We search 14 crystals that contain indium for a band gap of 0.741 eV, within 0.060 eV, calculating one candidate at a time with rSCAN in VASP 6.6.1. Before these calculations, we relax the crystal structures with a different method, PBEsol. For each candidate, the mean atomic mass is already known. Here it is:

| candidate | mean atomic mass (u) |
|---|---|
| GaInSbAs (P3m1) | 95.31 |
| In4Ag3Au (P3m1) | 122.48 |
| Al2InAsP2 (P3m1) | 50.94 |
| Al2GaIn9N12 (P31m) | 55.21 |
| Al2In2Sb3P (Pmm2) | 84.98 |
| Ga5InP6 (Cm) | 54.11 |
| GaInN2 (R3m) | 53.14 |
| YSc4InN6 (C2/m) | 38.97 |
| AlIn2Sb2N (P3m1) | 85.69 |
| Ga5InSb6 (Cm) | 99.50 |
| Ga5InN6 (Cm) | 45.62 |
| VInC2 (R3m) | 47.45 |
| In5As3P2 (C2) | 86.08 |
| GaIn4P5 (Imm2) | 68.39 |

Here the mean atomic mass helps us. For crystals that contain indium, earlier results show that a higher mean atomic mass mostly means a smaller band gap, so we pick candidates accordingly.

We start with Al2GaIn9N12, and its band gap comes out at 0.556 eV. Since we're below the target, we try VInC2, with its lower mean atomic mass of 47.45 u. It gives 0.688 eV. Here we find it: this is the crystal we are after.